**Finding the pressure at which Rh (fcc) reaches a target mean nearest-neighbour distance**

We look for the pressure at which Rh (fcc) has a mean nearest-neighbour distance of 2.6656 Å. A difference of 0.0020 Å is allowed. The runs use PBE+SOC in SIESTA. The available settings are 0, 5, 10 and 15 GPa. Runs at any other setting are not possible.

We begin with 0 GPa and obtain 2.7130 Å. From physics we know that pressure usually brings the atoms closer together. The current value is too high, so we move to 10 GPa. The result is 2.6802 Å.

Fit a straight line to the last two points. It predicts the target at about 14.5 GPa. So we try 15 GPa, which gives 2.6663 Å. This meets the target. The search is over after three runs.

The runs are summed up in the table that follows. They appear in the order in which they were made.

| pressure (GPa) | mean nearest-neighbour distance (Å) |
|---|---|
| 0 | 2.7130 |
| 10 | 2.6802 |
| 15 | 2.6663 |